Sought: a crystal, out of 8 films that contain zinc, whose ionisation energy is within 0.04 eV of 5.15 eV. Method: PBEsol. Program: GPAW. One candidate per run. The calculations used structures previously relaxed with LDA. Earlier calculations give the following values of the band gap for the candidates.

| candidate | crystal structure | film | band gap (eV) |
|---|---|---|---|
| LiZnSb(11-20) | P6_3mc | 8.7 Å | 0.64 |
| ZnCd2Te2Se(010) | Imm2 | 10.9 Å | 1.12 |
| Li3Zn2SbO6(010) | C2/m | 13.4 Å | 2.50 |
| ZnHg2Te3(010) | – | 13 Å, Te at the surface | 0.72 |
| Mg2ZnO3(10-10) | P-3m1 | 5.1 Å | 1.94 |
| ZnHg2Te2Se(010) | – | 13 Å, Se at the surface | 0.50 |
| ZnCdO2(11-20) | R3m | 6.6 Å | 0.90 |
| ZnHg2Te2S(010) | – | 13 Å, S at the surface | 0.31 |

Trend for films that contain zinc from earlier results: larger band gap, mostly higher ionisation energy. The search follows this trend. The search begins with Mg2ZnO3(10-10), for which the calculated ionisation energy is 5.86 eV. Too high. Moving to a smaller band gap, ZnCd2Te2Se(010) (1.12 eV) is calculated next and gives 5.13 eV. This crystal satisfies the tolerance for the target value 5.15 eV, which ends the search after two runs.